The search runs over 11 crystals that contain bismuth. The target band gap is 1.832 eV, within 0.080 eV. One candidate at a time gets a PBE calculation in VASP 6.6.1. From earlier calculations, we already know the formation energy of each candidate. Here they are.

```
candidate           formation energy (eV/atom)
RbBiP2Se6 (P2_1)                       -0.4149
AuBiO2 (P4mm)                          -0.3349
NaBiS2 (I4_1/amd)                      -0.7222
SnBi2Te4 (Cccm)                        -0.1468
LaSc2BiO6 (P3m1)                       -2.7662
Zr3Mn3Bi2 (R32)                         0.0863
RbZr2BiO6 (P4/mmm)                     -2.5233
Ge2Bi2O7 (Fd-3m)                       -1.4242
Ca3NbBiO7 (I4mm)                       -2.3206
LiBiO3 (R-3c)                          -1.2061
NaScBi2As2 (Pmm2)                      -0.3913
```

Among crystals that contain bismuth, earlier results link the two properties. A higher formation energy mostly comes with a smaller band gap. That guides the next choice.

The first candidate is AuBiO2. Its band gap comes out at 0.000 eV. That is too low. So we want a crystal whose formation energy is lower. We take Ca3NbBiO7, with a formation energy of -2.3206 eV/atom. It gives 0.000 eV. Too low. We move to LaSc2BiO6, whose formation energy is lower at -2.7662 eV/atom. That gives 1.781 eV. That is close enough to the target. This crystal is the one, and it took three runs to find.